For SiGeO4 (Cmmm), which strain along [010] under uniaxial stress gives a maximum zone-centre phonon frequency without LO shift of 861 cm⁻¹ within 1 cm⁻¹? Calculations with PBEsol in Quantum ESPRESSO answer this. Results can be obtained only for 0, +1, +2 and +3 %.

First run, at 0 %: 872 cm⁻¹. Too high on the first run, which used an end setting. The remaining settings all lie on one side. Next: +2 %. Result: 851 cm⁻¹.

A linear estimate puts the target near +1.0 %. The run at +1 %, the nearest available, gives 861 cm⁻¹. The target was 861 cm⁻¹. This result is within the tolerance, so the search stops.